Finding the share of As replaced by P that gives Ca3AsN (Pnma) the mean nearest-neighbour distance we want

Which share of As replaced by P gives Ca3AsN (Pnma) a mean nearest-neighbour distance of 2.5186 Å, to within 0.0010 Å? We find out by calculating with PET-MAD-S 1.6 in UPET 0.3.1. We can only run calculations at 0, 25, 50, 75 and 100 %, so those are the settings we have to work with.

At 50 %, our first calculation gives 2.5147 Å.

We need a higher value but can't tell the direction from one run, so we check 100 %. It gives 2.5040 Å.

A straight line through the last two runs hits the target at about 32 %. The nearest setting we can use is 25 %, and it gives 2.5187 Å.

The run at 25 % gives 2.5187 Å, and that meets the target.